The aim is to find the biaxial strain in the (100) plane at which PtSnS4 (P2/m) has an in-plane stress of 2.6 GPa, within 0.3 GPa. The in-plane stress is calculated with PBE+D3(BJ) in GPAW 26.7.0. Only the settings -2, -1, +1 and +2 % are accessible to the calculations.

A first calculation at +1 % gives 1.7 GPa. So far the result is too low. It is known that more stretching needs more tensile stress. The next setting is therefore +2 %, and it yields 3.3 GPa. The target of 2.6 GPa lies between the results for +1 % and +2 %, two neighbouring settings, but neither result is within the tolerance. The search ends without a match. The closest result is 3.3 GPa, from +2 %. A straight line between the two results reaches 2.6 GPa at about +1.6 %.